## The mean nearest-neighbour distance of crystals of space group R3m and the choice of a crystal

The task is to find which of 11 crystals of space group R3m has a mean nearest-neighbour distance of 2.4032 Å, within 0.0400 Å. The mean nearest-neighbour distance is calculated with PBEsol in Quantum ESPRESSO, one candidate at a time.

The following table lists the known mean atomic mass of every candidate.

| candidate | mean atomic mass (u) |
|---|---|
| Mg2Cd3Te5 | 102 |
| AlB4P4N | 21 |
| Al2Cd3O6 | 44 |
| ScB4N5 | 16 |
| Cd5Te4Se | 115 |
| Mg2TeSe | 64 |
| Co3NiCu | 60 |
| AgSbTeSe | 109 |
| CaZrNi2Sb2 | 82 |
| TiNbSiC | 45 |
| AlInSbP | 74 |

The choice is guided by what earlier results show for crystals of space group R3m: a higher mean atomic mass usually comes with a larger mean nearest-neighbour distance.

The search starts with Mg2Cd3Te5. Its mean nearest-neighbour distance is 2.8007 Å. To bring the value down, we move to a lower mean atomic mass and take AlInSbP, at 74 u. The calculation gives 2.4845 Å. By a linear estimate the target should lie at a mean atomic mass of about 67 u. No remaining candidate is closer than Mg2TeSe, at 64 u, and its result is 2.6270 Å. Contrary to the rule of thumb, Mg2TeSe lies further from the target. Evidently the mean atomic mass is not the whole story, and we continue. Since the value is too high, the next candidate is TiNbSiC, with a lower mean atomic mass of 45 u. Its result is 2.2686 Å. The value falls short, so we pick Co3NiCu, whose mean atomic mass is higher at 60 u. It yields 2.4279 Å. This crystal satisfies the search, which ends here after five runs.